Finding the biaxial strain in the (001) plane at which Ta5NbN3 (Cm) has the desired mean nearest-neighbour distance

At what biaxial strain in the (001) plane does the mean nearest-neighbour distance of Ta5NbN3 (Cm) reach 2.1646 Å, within 0.0010 Å? This is determined by calculations with PBE in VASP. The runs are restricted to the settings -1, 0, +1 and +2 %. Intermediate values cannot be computed.

The first run, at 0 %, gives 2.1573 Å. As stretching a crystal usually moves its atoms apart, and the present result is too low, the setting +2 % lies on the appropriate side. Its run gives 2.1731 Å.

A linear estimate through the two latest runs gives about +0.9 %. The run at the nearest setting, +1 %, yields 2.1645 Å. This is within the tolerance, and the search ends here.